Which of the crystals of space group P4/mmm has the required Fermi velocity

This search covers 9 crystals of space group P4/mmm. The goal is a Fermi velocity of 5.4 ×10⁵ m/s within 0.1 ×10⁵ m/s, and candidates are calculated one after another using LDA in CP2K.

For each candidate we already have the volume per atom from previous calculations, as listed here:

```
candidate  volume per atom (Å³)
AlCuO2                    9.993
Ga2SbP                   19.724
TiVCN                     8.882
TiVSi2                   14.607
HgGeTeSe                 24.134
TiVC2                     9.062
MnGa                     12.410
TiVGe2                   15.492
InSnTe2                  29.625
```

In earlier results for crystals of space group P4/mmm, candidates with a larger volume per atom mostly showed a higher Fermi velocity. That trend guides the selection here. The calculation for AlCuO2, our first candidate, returns 1.9 ×10⁵ m/s. To bring the value up toward the target, we try a larger volume per atom. HgGeTeSe, at 24.134 Å³, gives 6.3 ×10⁵ m/s. A straight line through the last two results suggests a volume per atom near 21.242 Å³. Ga2SbP, at 19.724 Å³, is the nearest remaining candidate and yields 8.4 ×10⁵ m/s. Ga2SbP did not follow the rule of thumb and moved the result away from the target. We continue, keeping in mind that volume per atom is not the whole story. To bring the value down toward the target, we try a smaller volume per atom. MnGa, at 12.410 Å³, gives 5.4 ×10⁵ m/s. That result is within the tolerance, so this crystal is the one sought.